# Mean nearest-neighbour distance of Cs2SnPbCl6 (P4/mmm) and the shear strain between [110] and [001] required for a given value

The mean nearest-neighbour distance of Cs2SnPbCl6 (P4/mmm) is to be brought to 2.9913 Å, within 0.0007 Å, by adjusting the shear strain between [110] and [001]. Each run is a PBEsol calculation in VASP 6.6.1. The settings open to calculation are restricted to 0, +1.8, +3.6 and +5.4 %.

At +1.8 %, the starting point, the result is 2.9958 Å. Since the result is too high and its trend with the setting is not yet known, a further run follows at +5.4 %, with 2.9866 Å. Drawing a straight line through the two latest results gives roughly +3.6 %. The run is made at +3.6 %, the nearest available, and returns 2.9911 Å. That result lies within the tolerance, and the search is complete.

The following table gives every run, in the sequence in which it was performed.

\begin{tabular}{lr}
\hline
strain (\%) & mean nearest-neighbour distance (Å) \\
\hline
1.8 & 2.9958 \\
5.4 & 2.9866 \\
3.6 & 2.9911 \\
\hline
\end{tabular}